The Debye temperature of crystals of space group R-3m: a targeted search

Calculations with PBEsol in VASP are used to identify which of 15 crystals of space group R-3m has a Debye temperature of 630 K, within 30 K. The candidates are treated one at a time.

The mean atomic mass of each candidate is already known and is listed below.

```
candidate	mean atomic mass (u)
LiBiSe2	93.5
LiGaO2	27.2
NaLuS2	65.5
Zr3Ge3N8	43.1
SrMgS2	44.0
Li3In2	50.1
Sr2BIN2	56.8
MgCd	68.4
NaTiS2	33.7
KScO2	29.0
TaV2B6	38.6
ScTi2B6	22.8
ZrPbN2	81.6
Mg3ZnSe4	56.8
Ca2SbI	82.2
```

The choice is guided by earlier results for crystals of space group R-3m, in which those with a higher mean atomic mass mostly have a lower Debye temperature. Starting with SrMgS2, the calculation gives a Debye temperature of 389 K. With the value too low, LiGaO2 is chosen next for its lower mean atomic mass of 27.2 u. Its result is 638 K. The result matches the target of 630 K, so this is the crystal that was looked for.